Question: at what biaxial strain in the (100) plane does the volume per atom of AlB3N4 (P-4m2) reach 6.73 Å³, within 0.01 Å³? I answered this with PBEsol calculations in VASP. Only -2.25, -1.5, -0.75 and 0 % can be run, and nothing in between.

The initial calculation at 0 % gives 6.90 Å³. Current result: too high. Stretching a crystal usually gives it more volume, so the correction points one way, and -1.5 % is the next run. It gives 6.73 Å³. That is close enough to 6.73 Å³ to be within the tolerance, so no further runs are needed.